## Identifying a crystal with a chosen bulk modulus among crystals that contain germanium

The bulk modulus is to be calculated, candidate by candidate, for 13 crystals that contain germanium until one matches 91 GPa within 5 GPa. All runs use PBEsol in the unnamed plane-wave code.

Previous calculations provide the following values of volume per atom for the candidates:

| candidate | structure | volume per atom (Å³) |
|---|---|---|
| WMoSiGe3 | Amm2 | 14.5 |
| Ge7C | Pmn2_1 | 19.7 |
| HfGeSn2O8 | Pm | 13.1 |
| Ni2Pd2SiGe | P4mm | 12.8 |
| Si5Ge4C | Imm2 | 18.5 |
| GePb4C3 | P-4m2 | 21.5 |
| Sr2HfGeO6 | Fm-3m | 12.3 |
| Ge3C | P-4m2 | 16.8 |
| ZrTi2WGe4 | I-4m2 | 17.4 |
| Al3GaGeSb2Te | Cm | 27.8 |
| Sc2Ga4FeGe2 | I4/mmm | 16.7 |
| MgBeGe2As4 | I-4 | 22.0 |
| SiGe5N8 | R-3m | 9.7 |

For crystals that contain germanium, a lower bulk modulus has mostly been found together with a larger volume per atom, and the selection relies on this. The search begins with Ni2Pd2SiGe. Its calculated bulk modulus is 196 GPa. Too high: the next candidate needs a larger volume per atom. GePb4C3, at 21.5 Å³, yields 70 GPa. From a straight line through the latest two points, the target corresponds to a volume per atom of about 20.1 Å³. We calculate Ge7C (19.7 Å³), the closest match, and obtain 79 GPa. Linear estimation gives a volume per atom of about 17.3 Å³ for the target. Among the candidates left, ZrTi2WGe4 lies nearest at 17.4 Å³, and its result is 136 GPa. The last two results, joined by a straight line, point to a volume per atom of roughly 19.2 Å³. Si5Ge4C, with 18.5 Å³, is nearest among those left and returns 93 GPa. No further candidates need to be examined, since this crystal meets the tolerance.